## Searching point defects in crystals that contain antimony for a wanted value of maximum gap near the Fermi level

The exercise asked which of 12 point defects in crystals that contain antimony had a maximum gap near the Fermi level of 0.743 eV, within 0.020 eV. The maximum gap near the Fermi level was calculated with PBEsol in GPAW, one candidate at a time. Each candidate's change in volume per atom had been calculated earlier. The values were as follows.

```
candidate    crystal structure                      defect  change in volume (%)
Al2Ga2SbAs3               Pmm2  Ge-doped, cell of 32 atoms                -1.305
Li3Sb                 P6_3/mmc  Pb-doped, cell of 24 atoms                 2.033
Na2Mg2SbAs                Pmma  Se-doped, cell of 24 atoms                -0.883
Ga3SbAs2                    Cm                    8.33% Be                -2.744
Cs3Sb2Cl9                 P321  Te-doped, cell of 28 atoms                 2.915
B3BiSbAs                  P3m1  Si-doped, cell of 24 atoms                -0.688
Al3SbAs2                  Imm2  Si-doped, cell of 30 atoms                -1.641
Pt4SbP7                     R3                    7.14% Sn                 2.620
Al4GaSb2As3               Imm2  In-doped, cell of 30 atoms                 1.235
Al4Ga4SbAs7                 Pm  Zn-doped, cell of 32 atoms                -0.422
AlGaInSb3                 Imm2                    16.7% Ge                -3.438
B3SbAs2                   P3m1  Sn-doped, cell of 24 atoms                 2.122
```

Among point defects in crystals that contain antimony, earlier results showed that the maximum gap near the Fermi level was mostly larger where the change in volume per atom was larger. The search followed this trend.

Starting with Ge-doped Al2Ga2SbAs3, we found a maximum gap near the Fermi level of 0.309 eV. The value lay below the target, so the search moved to a larger change in volume per atom. For In-doped Al4GaSb2As3, with 1.235 %, the calculation gave 0.733 eV. This crystal fell within the tolerance, so the search was complete after two runs.